This section identifies which of 13 crystals that contain yttrium has a maximum zone-centre phonon frequency without LO shift of 794.11 cm⁻¹, within 30.00 cm⁻¹. The maximum zone-centre phonon frequency without LO shift is calculated for one candidate at a time with PBE in the unnamed plane-wave code.

The table below lists the bulk modulus of each candidate, taken from earlier calculations.

| candidate | structure | bulk modulus (GPa) |
|---|---|---|
| YHg | CsCl type | 65.40 |
| YScSi | I4/mmm | 74.26 |
| Y2Sc3GaN6 | C2/m | 176.53 |
| YScSi2O7 | C2 | 143.47 |
| Y2ScAlN4 | P-42m | 130.49 |
| Y2Sc3AlN6 | C2/m | 182.81 |
| Y3ScHg4 | Im-3m | 67.31 |
| YScInN3 | P3m1 | 169.55 |
| YGa2N3 | P-3m1 | 176.02 |
| LiY6Al | P-6m2 | 39.79 |
| YAlIn2N4 | I4/mmm | 166.18 |
| LuYAl2O6 | Imm2 | 186.21 |
| YTlO3 | R32 | 122.83 |

In earlier work on crystals that contain yttrium, crystals with a higher bulk modulus were mostly found to have a higher maximum zone-centre phonon frequency without LO shift. The search uses this tendency to select candidates.

For the first candidate, YScSi2O7, the calculation gives 1026.45 cm⁻¹. The value lies above the target. The search therefore moves to YTlO3, with a lower bulk modulus of 122.83 GPa, and obtains 528.42 cm⁻¹. Joining the two latest results by a straight line gives a bulk modulus of roughly 133.84 GPa for the target. Among those left, Y2ScAlN4 (130.49 GPa) is nearest, and its result is 588.09 cm⁻¹. The search ended without a match. The results so far and the rule that guided the search place the wanted crystal at a bulk modulus between 130.49 GPa and 143.47 GPa, but none of the untried candidates lies in that range. The closest result was that of Y2ScAlN4, at 588.09 cm⁻¹.